Target: electron affinity of La2SO2 (P-3m1) equal to 1.680 eV (tolerance 0.006 eV). Varied: thickness of a film with (11-20) faces. Method: PBE+D3, CP2K. The calculations use structures previously relaxed with PBE. Runs exist for 4.1, 6.1, 8.1 and 10.2 Å only. Other settings are not covered.

A first calculation at 4.1 Å gives 1.727 eV. After the first run, at a boundary setting, the value exceeded the target. The search continues on the one remaining side with 6.1 Å, which yields 1.683 eV. That lies within the tolerance, so no further runs are made.